Which share of S replaced by P brings NaCrS2 (R-3m) to the wanted distance to the site's neighbours

I searched for the share of S replaced by P at which the distance to the site's neighbours of NaCrS2 (R-3m) is 2.436 Å, give or take 0.002 Å, using SevenNet-0 in SevenNet. For the setting itself, the options are limited to 0, 7.14, 12.5 and 25 %.

The first run, at 25 %, gave 2.390 Å. After the first result came back too low at an end of the range, the search could only go one way. 7.14 % was next in line and returned 2.394 Å.

The step was in the right direction but too short, so the next run was at 0 %, giving 2.437 Å. That was close enough, so the search ended after three runs. Exactly 2.436 Å should lie at about 0.17 %, interpolating between the runs.